A target ionisation energy among films that contain aluminium

The target is an ionisation energy of 4.83 eV, with a tolerance of 0.04 eV. There are 12 films that contain aluminium to choose from. Each ionisation energy comes from an RPBE calculation in SIESTA 5.4.2. The structures used here come from an earlier relaxation with PBE. The following values of the band gap were calculated earlier. There is one per candidate.

| candidate | crystal structure | film | band gap (eV) |
|---|---|---|---|
| Al4GaAs5(100) | Imm2 | 8.1 Å | 1.28 |
| ScAl3Ga2N6(010) | C2/m | 8.9 Å | 0.29 |
| GaAlP2(11-20) | R3m | 7.8 Å | 1.42 |
| ScAlO3(001) | C2/m | 12.8 Å | 3.83 |
| AlB2P3(11-20) | P3m1 | 6.8 Å | 0.76 |
| AlGa4P5(100) | I-4m2 | 3.9 Å | 2.06 |
| AlIn4As5(11-20) | R3m | 6.5 Å | 0.61 |
| Al5As4P(100) | Imm2 | 8.0 Å | 1.30 |
| AlGaPN(11-20) | P3m1 | 8.9 Å | 0.70 |
| AlAs(11-20) | wurtzite | 16.2 Å | 1.63 |
| AlGaS3(100) | C2/m | 22.7 Å | 1.41 |
| Sc2AlN3(001) | I4/mmm | 6.5 Å | 0.80 |

For films that contain aluminium, earlier data link band gap and ionisation energy. A larger band gap mostly comes with a higher ionisation energy. The search follows this link.

Candidate one is GaAlP2(11-20). Its calculated ionisation energy is 5.43 eV. The value exceeds the target. The search moves to a smaller band gap. AlB2P3(11-20) has 0.76 eV and gives 5.18 eV. This lies above the target. Next is AlIn4As5(11-20), whose band gap is smaller, at 0.61 eV. Its result is 4.83 eV. This crystal reaches 4.83 eV within the tolerance. The search stops here.